**Locating the share of Br replaced by Cl at which CsPbBr3 (cubic perovskite) attains a target volume per atom**

For CsPbBr3 (cubic perovskite), the share of Br replaced by Cl required for a volume per atom of 37.043 Å³ within 0.200 Å³ is located by successive LDA runs in VASP. Calculations are available only at the following settings: 0, 33.3, 66.7 and 100 %.

The first setting, 0 %, yields 38.747 Å³. An extreme setting was tried first. Its result was too high, which leaves only the settings on one side of it. Of these, 66.7 % is run next and gives 35.474 Å³. From a straight line through the last two runs, the target lies at about 35 %. The run at 33.3 %, the closest available setting, gives 37.091 Å³. The target of 37.043 Å³ is thus reached within tolerance after three runs.